For AlGaO3 (R-3), at which biaxial strain in the (0001) plane does the minimum direct gap come to 4.59 eV within 0.06 eV? This is settled by PBEsol calculations in ABINIT 10.8.3. We can run at -3, -1.5, 0, +1.5 and +3 % and at no other settings.

The first run, at 0 %, gives 4.21 eV. Too low so far. A second run at -1.5 % is needed to see which way to move. Result: 4.44 eV. A straight line through the last two runs reaches the target at about -2.5 %. The nearest setting available is -3 %, which gives 4.58 eV. That is near enough to 4.59 eV. Search finished after three runs.